# Which of the crystals that contain bismuth has the wanted formation energy

Which of these 9 crystals that contain bismuth reaches a formation energy of −0.234 eV/atom, to within 0.050 eV/atom? Candidates were calculated one by one, TM in VASP. Each candidate already has a calculated volume per atom from earlier work. These are the values:

| candidate | structure | volume per atom (Å³) |
|---|---|---|
| Al2GaCd3Bi3Te3 | Cm | 32.873 |
| SrBi2S6 | P-31m | 27.575 |
| In3BiP2 | I-4m2 | 29.061 |
| Pb2Bi2O7 | Fd-3m | 14.861 |
| SrBiAsS6 | P312 | 25.387 |
| InNiBi | half-Heusler | 21.138 |
| BiSb | R3m | 32.102 |
| Al2GaBi2P | Imm2 | 27.228 |
| CdBiO3 | R3 | 14.493 |

For crystals that contain bismuth, previous results show a trend: larger volume per atom, mostly higher formation energy. The choice of candidates follows it.

Starting with Pb2Bi2O7, the formation energy comes out as −1.156 eV/atom. The result is too low. SrBi2S6, whose volume per atom is 27.575 Å³ and so larger, gives −0.393 eV/atom. Linear estimate from the last two points: volume per atom about 30.224 Å³. Nearest candidate left: In3BiP2 at 29.061 Å³. Result: 0.001 eV/atom. Nothing found. Going by the data collected and the rule the search follows, the window for volume per atom is 27.575 Å³ to 29.061 Å³, and no remaining candidate sits inside it. The nearest value came from SrBi2S6: −0.393 eV/atom.